Among 11 crystals of space group R3m, we look for one whose longitudinal speed of sound comes to 3.48 km/s, allowing 0.20 km/s. The longitudinal speed of sound is obtained with PET-OMAD-S in UPET 0.3.1, candidate by candidate. Already available for all candidates is the mean atomic mass, listed in the following table.

| candidate | mean atomic mass (u) |
|---|---|
| Zn2Cd2Te3Se | 102.17 |
| AlGa4P4N | 44.38 |
| Sc2AlIn2N5 | 41.66 |
| ZnCdTe2 | 108.25 |
| In3Au2Sn | 142.85 |
| ZrVWC2 | 70.01 |
| In8SbAs4P3 | 89.56 |
| B5As2PN2 | 26.29 |
| ZrSiGe4N8 | 37.28 |
| InBAsN | 53.64 |
| NaAsSe2 | 63.96 |

Previous results for crystals of space group R3m indicate that a higher mean atomic mass mostly comes with a lower longitudinal speed of sound. Candidates are chosen with this in mind.

1. Calculated first, NaAsSe2 has a longitudinal speed of sound of 3.85 km/s.
2. With the last value too high, ZrVWC2 is taken next, as its mean atomic mass (70.01 u) is higher. The calculation yields 6.17 km/s.
3. The step to ZrVWC2 did not bring the value closer to the target, despite the rule of thumb. Evidently the mean atomic mass is not the only factor, and the search proceeds. Being too high, the value points to a higher mean atomic mass. Accordingly, Zn2Cd2Te3Se (102.17 u) is calculated next, giving 3.49 km/s.

The crystal sought is therefore this one, found within the tolerance of the target after three runs.